Which of 12 crystals that contain phosphorus has a volume per atom of 13.1 Å³, to within 0.5 Å³? We calculate the volume per atom for one candidate at a time, using PET-OMat-S+D3(BJ) in UPET 0.3.1.

The following table gives the mean atomic mass of each candidate. These values are already known.

```
candidate	structure	mean atomic mass (u)
AlGa3AsP3	R3m	50
Sn2AsPCl2	Pm	69
LiMgP	half-Heusler	21
PHF2	P2_12_12_1	17
BaPb2P2	P-3m1	123
Ga3In2AsP4	Imm2	64
Al2Ga5InP8	Cm	48
Al2SbP	P-4m2	52
Al2InAsP2	I-4m2	51
Al2GaAsP2	I-4m2	43
GaAlP2	I-42d	40
Ga5AsP4	Imm2	55
```

Among crystals that contain phosphorus, a higher mean atomic mass has mostly gone with a larger volume per atom in earlier results, and this helps us decide what to try next.

We begin with LiMgP, which gives a volume per atom of 17.1 Å³. The result is above the target, so the next candidate should have a lower mean atomic mass. We choose PHF2, with 17 u, and get 12.9 Å³. This lies within the tolerance, so we have found our crystal after two runs.